Transverse strain of CdGeAs2 (I-42d) as a function of strain along [110] under uniaxial stress

Which strain along [110] under uniaxial stress gives CdGeAs2 (I-42d) a transverse strain of 0.71 %, within 0.09 %? This is found by calculation, with PBEsol in the unnamed code. Runs are possible only at -3, -1.5, +1.5 and +3 %.

Starting at -1.5 %, the value comes out at 0.45 %.

So far the result is too low. It is known that a crystal that is stretched in one direction usually shrinks across it. The search therefore moves to -3 %, which gives 0.92 %. The results for -3 % and -1.5 % lie on either side of 0.71 %. These are adjacent settings, so there is nothing left to try, and neither is within the tolerance. Of the two, -3 % comes closer with 0.92 %. Interpolating linearly gives about -2.3 % for the target.